# Search among crystals that contain silicon for a prescribed longitudinal speed of sound

The longitudinal speed of sound of 11 crystals that contain silicon is computed candidate by candidate at the PET-MAD-S 1.6 level in UPET until a value of 7.151 km/s within 0.200 km/s is obtained.

For each candidate, the mean nearest-neighbour distance obtained in earlier calculations is summarised in the table below.

\begin{tabular}{lr}
\hline
candidate & mean nearest-neighbour distance (Å) \\
\hline
Si4PbC5 (R3m) & 1.91 \\
ZrHfTa2Si2 (Fmm2) & 2.66 \\
Si4Ge5Sn (I-4) & 2.43 \\
Si4SnC5 (I-4) & 1.92 \\
ZrHf3Si2N2 (Pm) & 2.35 \\
TiPt3Si4 (Pm) & 2.47 \\
SiGe18Pb (Pm) & 2.46 \\
Si3Ge3P8 (C2) & 2.28 \\
Pt4SiSn3 (Pm) & 2.58 \\
Si4CN3 (Cmmm) & 2.06 \\
BaSi2 (P4\_332) & 2.76 \\
\hline
\end{tabular}

Candidates are selected on the basis that, for crystals that contain silicon, earlier results mostly link a larger mean nearest-neighbour distance with a lower longitudinal speed of sound. For ZrHfTa2Si2, chosen as the starting candidate, the longitudinal speed of sound is found to be 4.981 km/s. Since this result is too low, a crystal with a smaller mean nearest-neighbour distance is selected next: Si4Ge5Sn, with 2.43 Å, which gives 5.438 km/s. The value falls short of the target, so a candidate with a smaller mean nearest-neighbour distance is chosen. For Si3Ge3P8 (2.28 Å), 5.835 km/s is obtained. As the result is too low, Si4SnC5 is calculated next, its mean nearest-neighbour distance of 1.92 Å being smaller. It yields 9.764 km/s. The target is estimated at a mean nearest-neighbour distance of about 2.16 Å by a straight line through the last two points, and Si4CN3, with 2.06 Å, is the closest remaining choice. It gives 9.715 km/s. The search was concluded without a match. Based on the results obtained and the selection rule applied, the sought crystal is expected to have a mean nearest-neighbour distance between 2.06 Å and 2.28 Å, but no untried candidate falls within this interval. The closest result, 5.835 km/s, was obtained for Si3Ge3P8.